**Search for the pressure that gives CaHfAl2O6 (R32) the wanted volume per atom**

For CaHfAl2O6 (R32), the pressure was sought at which the calculated volume per atom equals 9.62 Å³ within 0.03 Å³. All runs used PBE in Quantum ESPRESSO. Runs are restricted to 0, 2.5, 5, 7.5 and 10 GPa.

The first run, at 0 GPa, gives 10.11 Å³. Because pressure lowers the volume per atom, a result that is too high points to 2.5 GPa as the next setting. That run gives 9.97 Å³.

A further step in the same direction, to 5 GPa, gives 9.84 Å³. The linear estimate based on the last two runs is about 9.2 GPa. Running at the nearest available setting, 10 GPa, yields 9.61 Å³. That is close enough to 9.62 Å³, and the search concludes after four runs.